**The density of crystals of space group P4/mmm and the search for a target value**

Which of 13 crystals of space group P4/mmm has a density of 2.3 g/cm³, within 0.3 g/cm³? The density is calculated with PBE in VASP 6.6.1, one candidate at a time. The known mean atomic masses of the candidates are listed below.

```
candidate,mean atomic mass (u)
Ga2SnO2,58.03
Al4O,24.79
Ta5AlN6,84.65
Be3Te,38.66
Y,88.91
RbCl2,52.12
Cd2Te,117.47
PdW2Si5,76.82
Ba,137.33
KTiNi4,53.62
LiSnF4,33.61
Li4CF,9.79
Hf3H4,77.07
```

Earlier results for crystals of space group P4/mmm show that those with a higher mean atomic mass mostly have a higher density, and this guides the choice. Calculated first, PdW2Si5 gives a density of 9.1 g/cm³. The result is too high. Next is Li4CF, whose mean atomic mass is lower at 9.79 u, and it gives 1.5 g/cm³. By a straight line through the last two results, the target lies at a mean atomic mass of roughly 16.85 u. Next is Al4O (24.79 u), with a result of 2.4 g/cm³. This crystal meets the target within the tolerance, which ends the search.